The aim is to find which of 12 crystals that contain hafnium has a formation energy of −1.9044 eV/atom, within 0.1000 eV/atom. The formation energy is calculated with PBEsol in VASP, one candidate at a time. The mean atomic mass of each candidate is known beforehand and appears in the table below.

| candidate | mean atomic mass (u) |
|---|---|
| Hf2TiWO8 (Cmm2) | 59.7 |
| Zr2HfTiS2O6 (C2) | 47.4 |
| HfVO4 (Pmn2_1) | 48.9 |
| MgHfAl2O6 (P4/mmm) | 35.3 |
| Hf3Nb2Mo3N8 (Pm) | 70.1 |
| ZrHfB2 (Pmc2_1) | 72.8 |
| CaHfCo2O6 (R32) | 43.2 |
| Zr2Hf3TiN6 (P2/m) | 70.8 |
| Hf4AlGaC2 (P-6m2) | 104.3 |
| ZrHf2WSi4 (Pmm2) | 93.0 |
| ErZrHf2 (Pmm2) | 153.9 |
| ZrHf2SiO8 (P-4m2) | 50.4 |

In earlier results for crystals that contain hafnium, candidates with a higher mean atomic mass have mostly had a higher formation energy. This is used here to narrow the choice. For Hf4AlGaC2, the first candidate, the result is −0.7889 eV/atom. The value is above the target. The next candidate therefore has a lower mean atomic mass: ZrHfB2, at 72.8 u, gives −0.7599 eV/atom. The result for ZrHfB2 went in the opposite direction to what the rule of thumb suggests, so the mean atomic mass is not the whole story. We go on with the search. To bring the value down toward the target, we move to a lower mean atomic mass with CaHfCo2O6, whose mean atomic mass is 43.2 u. Its result is −2.1394 eV/atom. A straight line through the last two results puts the target at a mean atomic mass of about 48.2 u. Of the candidates left, HfVO4 (48.9 u) comes nearest, and it gave −2.9655 eV/atom. Against the rule of thumb, HfVO4 gave a value further from the target. The mean atomic mass alone does not decide the outcome, and the search goes on. Since the last result is too low, Zr2Hf3TiN6 is chosen next for its higher mean atomic mass of 70.8 u. The calculation gives −1.9545 eV/atom. The result falls within the tolerance, so this crystal is the one sought, found after five runs.